Which of 10 crystals that contain iron has a maximum zone-centre phonon frequency without LO shift of 279.9 cm⁻¹, within 3.0 cm⁻¹? To answer this, we calculate the maximum zone-centre phonon frequency without LO shift of one candidate after another with PET-OMat-S in UPET. Earlier calculations provide the mean nearest-neighbour distance for every candidate. These values are collected below.

| candidate | mean nearest-neighbour distance (Å) |
|---|---|
| FeCoNi2 (F-43m) | 2.44 |
| K3Fe2Cl7 (I4/mmm) | 2.66 |
| Hf3Fe6Sn2C (P-3m1) | 2.39 |
| Fe3NiPt (P4mm) | 2.53 |
| MnFe2Ni5Pd4 (Pmmm) | 2.57 |
| FeCo3B2 (Fmm2) | 2.12 |
| FeCo2Pt3 (C2/m) | 2.66 |
| FeNiPt (P3m1) | 2.54 |
| Fe6PtGe (P4/mmm) | 2.56 |
| Fe3CoPt8 (P2/m) | 2.68 |

The choice is guided by a tendency seen in earlier results for crystals that contain iron: a larger mean nearest-neighbour distance mostly goes with a lower maximum zone-centre phonon frequency without LO shift.

1. We begin with Fe6PtGe, for which the calculation gives 271.3 cm⁻¹.
2. Too low a value calls for a smaller mean nearest-neighbour distance. The next candidate is FeNiPt, at 2.54 Å, and it yields 278.0 cm⁻¹.

This meets the requirement, and the search is complete after two runs.